For MgZn5O6 (P-4m2), the aim is a volume per atom of 11.819 Å³ within 0.005 Å³. The strain along [100] under uniaxial stress is varied, and each setting is calculated with PET-OMAD-S in UPET 0.3.1. The calculations are restricted to the following settings: -1.5, -0.75, 0, +0.75 and +1.5 %.

Starting at +1.5 %, we obtain 11.857 Å³. Because stretching a crystal usually gives it more volume, a result that is too high tells us which side of the range to try next. We therefore choose +0.75 % and obtain 11.838 Å³. Drawing a straight line through the two most recent points gives roughly 0.00 % for the target. The closest setting we can use is 0 %, and it yields 11.816 Å³. The search is therefore complete after three runs.